We require a crystal, from 12 crystals of space group C2/m that contain sulfur, whose maximum zone-centre phonon frequency without LO shift is 317 cm⁻¹ (tolerance 10 cm⁻¹). Each candidate is calculated in turn with UPET at the PET-OMat-S+D3(BJ) level. Each candidate's mean atomic mass is known in advance, as shown here.

| candidate | mean atomic mass (u) |
|---|---|
| SbSeS | 77.6 |
| Sb2TeSeS | 96.4 |
| ZrSeS | 67.4 |
| Ag2BiSbS4 | 84.3 |
| BiSbTe2S | 123.6 |
| BiSeS | 106.7 |
| Bi4Se5S | 126.3 |
| Sn3Se4S2 | 81.8 |
| Sb6Te8S | 118.9 |
| PtSnSe2S2 | 89.3 |
| InS | 73.4 |
| TiSn2S6 | 53.1 |

For crystals of space group C2/m that contain sulfur, previous results indicate that the maximum zone-centre phonon frequency without LO shift is mostly lower where the mean atomic mass is higher. The choice of the next candidate follows this trend. Starting with Ag2BiSbS4, the maximum zone-centre phonon frequency without LO shift comes out at 257 cm⁻¹. Next comes ZrSeS, chosen for its lower mean atomic mass of 67.4 u because the last result was too low, and it yields 314 cm⁻¹. This is the crystal sought, and the search ends after two runs.